**Point defects in crystals that contain silver screened for a target defect formation energy**

We look for a crystal with a defect formation energy of 1.717 eV, within 0.100 eV, among 9 point defects in crystals that contain silver. Candidates are calculated one at a time with r2SCAN, using VASP 6.6.1. For each candidate, the maximum shift of a host atom has been calculated before. These values are collected in the table below.

```
candidate    crystal structure                                                           defect  max. shift of a host atom (Å)
Ag3Ir3W4Mo2                 Pm  Mo vacancy (next to 4 Ag, 4 Ir, 1 Mo and 3 W), cell of 23 atoms                          0.127
NaAg2              cubic Laves                                     Na vacancy, cell of 23 atoms                          0.181
AlGaAg2S4                  I-4                                     Ga vacancy, cell of 31 atoms                          0.267
ScZrAgS4                  Imma                                     Ag vacancy, cell of 27 atoms                          0.092
ZrAg                      R-3m                              Ag-on-Zr antisite, cell of 32 atoms                          0.069
AgAuF4                  I4/mcm                                      F vacancy, cell of 23 atoms                          0.185
Li2InAg                  F-43m             Li vacancy (next to 4 In and 4 Li), cell of 31 atoms                          0.157
MgZnAg6                 P4/mmm                              Zn-on-Mg antisite, cell of 32 atoms                          0.045
Ag2PdO2                   Immm                                     Pd vacancy, cell of 34 atoms                          0.278
```

Earlier results for point defects in crystals that contain silver show that those with a larger maximum shift of a host atom mostly have a higher defect formation energy. This guides the choice of candidates.

Starting with the F vacancy in AgAuF4, the calculated defect formation energy is 3.037 eV. That is too high. A candidate with a smaller maximum shift of a host atom is needed, so the Mo vacancy in Ag3Ir3W4Mo2 (0.127 Å) comes next and gives 1.718 eV. With this result, the search for a crystal near 1.717 eV is complete.